### Selecting from crystals of three elements a crystal with a wanted volume per atom

Find, among 9 crystals of three elements, one with a volume per atom of 27.83 Å³ within 0.60 Å³. Each candidate is calculated in turn with PET-OMat-S in UPET 0.3.1. The candidates, with their known mean atomic mass:

| candidate | mean atomic mass (u) |
|---|---|
| TaGaC2 (P6_3mc) | 69 |
| SiGePb (Imma) | 103 |
| WMoSi4 (C2/m) | 65 |
| Ge3SnO8 (R-3) | 39 |
| TiTaC2 (R3m) | 63 |
| InAgAu (half-Heusler) | 140 |
| EuPbTe2 (R-3m) | 154 |
| Sc2AlN3 (Cmc2_1) | 26 |
| Al5Cu3Pt2 (P4/mmm) | 72 |

For crystals of three elements, earlier results show that those with a higher mean atomic mass mostly have a larger volume per atom, so the choice follows mean atomic mass.

1. We start with EuPbTe2: 35.80 Å³.
2. To bring the value down, we choose a lower mean atomic mass. SiGePb has 103 u and gives 28.17 Å³.

This is the crystal sought, found after two runs.